Candidates: 12 crystals of three elements. Wanted: a minimum direct gap of 1.06 eV, allowing 0.08 eV. Each is calculated in turn with r2SCAN+D3(BJ)-ATM in the unnamed plane-wave code.

Formation energy for each candidate, from earlier calculations:

```
candidate	structure	formation energy (eV/atom)
RbTaO3	cubic perovskite	-2.87
GeSeS	P3m1	-0.24
LaYO3	P-3m1	-3.77
Sn2CO6	C222	-1.16
GaAgSe2	I-42d	-0.53
LaLuS3	Pnma	-2.54
V2Pd3S8	P-3m1	-0.74
MgZnO2	Pmc2_1	-2.27
HfTiO4	Cmmm	-3.53
Sn2Sb2O7	Fd-3m	-1.49
Sr2TiO4	I4/mmm	-3.40
Al5SbAs4	Imm2	-0.52
```

In earlier results for crystals of three elements, a smaller minimum direct gap was mostly found together with a higher formation energy. This steers the choice. The first crystal calculated is MgZnO2, giving 2.69 eV. Too high, so next a crystal with a higher formation energy: GeSeS (formation energy -0.24 eV/atom), which gives 1.03 eV. This crystal meets the target of 1.06 eV. Search ended after two runs.